Using PBEsol in VASP, we look for the biaxial strain in the (001) plane at which NaFeSn2O6 (C2/c) has a strain normal to the plane of −0.87 %, give or take 0.20 %. Calculations are available only at the following settings: -1.6, -0.8, +0.8 and +1.6 %.

Our first setting is +1.6 %. The result is −1.81 %. So far the result is too low, and a crystal that is stretched in a plane usually gets thinner across it. The search therefore moves to +0.8 %, on the side that corrects this, and obtains −0.89 %. That is close enough to −0.87 % to fall within the tolerance, and the search stops after two runs.